We want the pressure at which In3BP4 (P-43m) has a density of 4.804 g/cm³, within 0.006 g/cm³. The calculations for this are done with PBEsol in VASP 6.6.1. The available settings are 0, 0.5, 1, 1.5 and 2 GPa, and runs can only be done at these values.

We start at 0 GPa and get 4.697 g/cm³. The value so far is too low. Since pressure raises the density, the next run uses 0.5 GPa, and it gives 4.725 g/cm³. With a straight line through the two latest results, we expect the target near 1.91 GPa. The nearest setting we have is 2 GPa, and there we get 4.807 g/cm³. That is close enough to the target of 4.804 g/cm³, so the search stops here after three runs.

The runs described so far are gathered in the table below, from first to last.

<table>
<tr><th>pressure (GPa)</th><th>density (g/cm³)</th></tr>
<tr><td>0</td><td>4.697</td></tr>
<tr><td>0.5</td><td>4.725</td></tr>
<tr><td>2</td><td>4.807</td></tr>
</table>